Finding the pressure that gives KCdF3 (cubic perovskite) a chosen band gap

In this example we want to find the pressure at which the band gap of KCdF3 (cubic perovskite) comes to 6.159 eV, within 0.004 eV. We answer this with calculations using G0W0@PBE in VASP 6.6.1. Before these calculations, the crystal structures had already been relaxed with a different method, r2SCAN. Only 0, 3, 6 and 12 GPa are available as settings for the runs, and any answer must be chosen from among them.

Our first calculation, at 0 GPa, yields 6.064 eV. Since the first run sat at the edge of the available settings and its value was too low, all remaining candidates lie on one side. Of these, 3 GPa comes next, and it gives 6.110 eV. Using a straight line through the last two points, we estimate that the target lies at about 6.2 GPa. The run at 6 GPa, the nearest available setting, yields 6.148 eV. The value moved toward the target without reaching it, so we take a further step to 12 GPa. The result is 6.157 eV. This is close enough to 6.159 eV to count as a match, so no further runs are needed. In total we made four runs.